Calculations with PBEsol in the unnamed plane-wave code are used to identify which of 12 crystals of space group P4/mmm has a maximum zone-centre phonon frequency without LO shift of 125 cm⁻¹, within 20 cm⁻¹. The candidates are treated one at a time. Earlier calculations provide the volume per atom for each candidate, as given in the following table.

```
candidate	volume per atom (Å³)
LaMg7	24.6
TaAlIr2	14.5
Mn2NiPd	13.1
TaNb3	17.6
TiAlBi2O6	11.4
MgZr2Ti	20.9
TiAlN2	8.9
RbTlPb2I6	48.0
LaYSc2O6	12.8
SrIn2Ag	24.6
TaW2Mo3	15.8
Ti5Ni3	13.9
```

Earlier results for crystals of space group P4/mmm show that those with a larger volume per atom mostly have a lower maximum zone-centre phonon frequency without LO shift. This guides the choice of candidates. The first candidate is Ti5Ni3, whose maximum zone-centre phonon frequency without LO shift comes out as 303 cm⁻¹. With the value too high, MgZr2Ti is chosen next for its larger volume per atom of 20.9 Å³. Its result is 253 cm⁻¹. This is too high, so a crystal with a larger volume per atom is taken next: LaMg7, whose volume per atom is 24.6 Å³. It gives 239 cm⁻¹. Since the value is too high, a candidate with a larger volume per atom follows, namely RbTlPb2I6 with 48.0 Å³. The calculation gives 123 cm⁻¹. Having reached the target after four runs, the search ends with this crystal.